The aim here is to identify, among 9 crystals of space group Imm2, a crystal whose shear modulus equals 58 GPa within 4 GPa. Candidates are calculated one after another with SevenNet-0 in SevenNet.

Previous calculations supply the following values of the mean nearest-neighbour distance for the candidates.

| candidate | mean nearest-neighbour distance (Å) |
|---|---|
| Nb2AsP | 2.57 |
| YScInN3 | 2.32 |
| NaLi2Lu3Rh3Sb3 | 2.83 |
| Ta2AsP | 2.56 |
| ZrHf2CN2 | 2.28 |
| AlGa3InP5 | 2.40 |
| Al4BSb2As3 | 2.37 |
| CsRbPdIBr5 | 2.83 |
| HfSiGeSnO8 | 1.88 |

For crystals of space group Imm2, earlier results suggest that a larger mean nearest-neighbour distance usually accompanies a lower shear modulus, and the candidates are chosen with this in mind. ZrHf2CN2 is calculated first and gives 114 GPa. Being too high, this value points to a crystal with a larger mean nearest-neighbour distance. Nb2AsP, with 2.57 Å, is calculated next and gives 57 GPa. With this value, the crystal meets the target of 58 GPa and the search is complete after two runs.